Using SIESTA with vdW-DF-C09, candidates from 11 crystals with the zinc-blende structure are calculated one by one until the maximum zone-centre phonon frequency without LO shift matches 219.70 cm⁻¹ within 10.00 cm⁻¹. Known in advance is the mean atomic mass of each candidate, as listed here:

```
candidate  mean atomic mass (u)
GaSb                         96
AlN                          20
CdSe                         96
InSb                        118
GaP                          50
GaN                          42
AlAs                         51
GaAs                         72
GaBi                        139
AlSb                         74
InAs                         95
```

Earlier results for crystals with the zinc-blende structure show that those with a higher mean atomic mass mostly have a lower maximum zone-centre phonon frequency without LO shift, and this guides the choice.

The search begins with AlSb, whose maximum zone-centre phonon frequency without LO shift is 318.90 cm⁻¹.

With the value above the target, CdSe is chosen for its higher mean atomic mass of 96 u. It yields 180.55 cm⁻¹.

The last two results, joined by a straight line, point to a mean atomic mass of about 90 u. Of those left, InAs with 95 u is nearest. It yields 218.17 cm⁻¹.

Here the search ends, since this is the crystal we wanted.